To find the biaxial strain in the (0001) plane that gives Zr2Hf3Se7S3 (P3m1) a volume per atom of 23.9 Å³ within 0.1 Å³, I ran a series of r2SCAN+D3(BJ) calculations with the unnamed plane-wave code. Only a fixed set of settings could be run, namely -1.5, -0.75, 0, +0.75 and +1.5 %.

My first calculation was made at 0 % and gave 24.5 Å³. The last result was too high, and because stretching a crystal usually gives it more volume, the following run used -0.75 %. It returned 24.2 Å³. A linear estimate from the last two results puts the target near -1.50 %. I used the closest available setting, -1.5 %, which gave 23.9 Å³. With this value inside the tolerance, I ended the search, having made three runs.